At what strain along [100] under uniaxial stress does ZrHfCo4Si4 (C2/m) attain a density of 7.542 g/cm³, to within 0.005 g/cm³? Calculations with MACE-MPA-0 in MACE are used to answer this. Calculations are available only at the following settings: 0, +1, +2 and +3 %.

At 0 %, the initial calculation yields 7.581 g/cm³.

The result up to this point is too high. Given that stretching a crystal usually lowers its density, the setting +2 % is examined next. It gives 7.528 g/cm³.

With the target bracketed by the runs at 0 % and +2 %, the calculation is repeated at +1 %, which lies in between, and gives 7.555 g/cm³.

The adjacent settings +1 % and +2 % enclose the target of 7.542 g/cm³ between their results, and no further setting lies between them. Neither result is within the tolerance. The closest result is that of +1 %, 7.555 g/cm³, and a straight line between the two reaches the target near +1.5 %.